We searched 8 sheets that contain selenium for an electron affinity of 4.521 eV within 0.050 eV, calculating one candidate at a time with PBEsol in GPAW 26.7.0. These calculations use structures relaxed with r2SCAN+D3(BJ). Below are the band gaps of the candidates, as found in earlier calculations.

| candidate | form | band gap (eV) |
|---|---|---|
| MoSe2 | 2 layers | 1.19 |
| Pt2SnSe4S2 | 2 layers | 1.26 |
| ZrPtSn2Se8 | 2 layers | 0.37 |
| BiSbTeSe2 | single layer | 0.83 |
| WMoSe3S | 2 layers | 1.14 |
| HfSeS | 5 layers | 0.51 |
| Hf3SeS5 | 2 layers | 1.01 |
| MoTeSe | 4 layers | 0.46 |

The choice is guided by earlier results for sheets that contain selenium: where the band gap is larger, the electron affinity is mostly smaller. For HfSeS, the first candidate, the result is 5.243 eV. Since the value is too high, we pick Hf3SeS5 with its larger band gap (1.01 eV) and obtain 5.175 eV. Above the target, hence Pt2SnSe4S2 next, whose band gap of 1.26 eV is larger. Result: 4.517 eV. The target, 4.521 eV, is met within tolerance, so the search ends with this crystal after three runs.